## Searching among crystals of four elements for a wanted c-axis lattice thermal conductivity at 300 K

Our goal is a c-axis lattice thermal conductivity at 300 K of 7.26 W/(m K), within 0.30 W/(m K), and the candidates are 9 crystals of four elements. Each is calculated separately with PET-MAD-S 1.6+D3(BJ) using UPET. From earlier calculations, we know the Debye temperature of each candidate. The values are collected in the table below.

| candidate | elastic Debye temperature (K) |
|---|---|
| MgCd4Te3Se2 (R3m) | 167.8 |
| CaAlBiO (P6_3mc) | 290.3 |
| Zn2CdHgS4 (R3m) | 231.0 |
| CaAlPO (P6_3mc) | 547.9 |
| Zn2CdHgSe4 (R3m) | 202.0 |
| ZnCd4Te3Se2 (R3m) | 174.5 |
| Cd4HgTe3Se2 (R3m) | 154.2 |
| Li2Zn2AsP (P-4m2) | 456.0 |
| CaAlAsO (P6_3mc) | 458.0 |

For crystals of four elements, earlier results suggest that the Debye temperature and the c-axis lattice thermal conductivity at 300 K tend to rise together: a higher Debye temperature mostly comes with a higher c-axis lattice thermal conductivity at 300 K. This guides the choice of candidates.

Taking ZnCd4Te3Se2 first, we obtain 2.62 W/(m K).

Being below the target, the result points toward a higher Debye temperature, so we calculate Li2Zn2AsP (456.0 K) and find 6.37 W/(m K).

A linear estimate from the last two results places the target at a Debye temperature of roughly 522.8 K. Among those left, CaAlPO, with 547.9 K, is nearest, and its result is 9.69 W/(m K).

The linear estimate based on the two most recent results is a Debye temperature of about 480.6 K. CaAlAsO comes closest among the remaining crystals, at 458.0 K, and gives 7.31 W/(m K).

This is within the tolerance around the target of 7.26 W/(m K), so the crystal sought has been found.